Calculations with MACE-MPA-0 in MACE, made for one candidate at a time, are used to identify which of 9 crystals that contain nickel has a maximum zone-centre phonon frequency without LO shift of 261.96 cm⁻¹, within 3.00 cm⁻¹.

Values of the mean nearest-neighbour distance, taken from earlier calculations, are shown for every candidate in the table.

| candidate | structure | mean nearest-neighbour distance (Å) |
|---|---|---|
| Al2CoNi | Heusler | 2.485 |
| Co2NiPd | P2_1/m | 2.501 |
| Co2Ni2PtSi10 | R3m | 2.328 |
| FeCo2Ni4Cu | Pmm2 | 2.491 |
| Fe4NiPd2Pt | C2/m | 2.636 |
| Ni3Ru4 | I4/mmm | 2.590 |
| Fe3Co2Ni2 | Cm | 2.426 |
| InNi2As | Pmn2_1 | 2.450 |
| Fe3CoNi5Pd3 | Pmm2 | 2.559 |

Previous results show a trend within crystals that contain nickel: a larger mean nearest-neighbour distance mostly goes with a lower maximum zone-centre phonon frequency without LO shift. The search uses this to choose. As a starting point, Al2CoNi is calculated, giving a maximum zone-centre phonon frequency without LO shift of 331.59 cm⁻¹. Because the last result is too high, Fe4NiPd2Pt is chosen next for its larger mean nearest-neighbour distance, 2.636 Å. It yields 246.87 cm⁻¹. A linear estimate puts the target at a mean nearest-neighbour distance of about 2.609 Å. Of the remaining crystals, Ni3Ru4 is nearest, at 2.590 Å, and it yields 225.88 cm⁻¹. For Ni3Ru4, the result departs from the target instead of approaching it, so the mean nearest-neighbour distance alone does not decide the outcome. The search goes on. Since the result falls short of the target, the next candidate is Co2NiPd, with a smaller mean nearest-neighbour distance of 2.501 Å. Its result is 261.90 cm⁻¹. Since its value falls within the tolerance, this crystal is the one sought.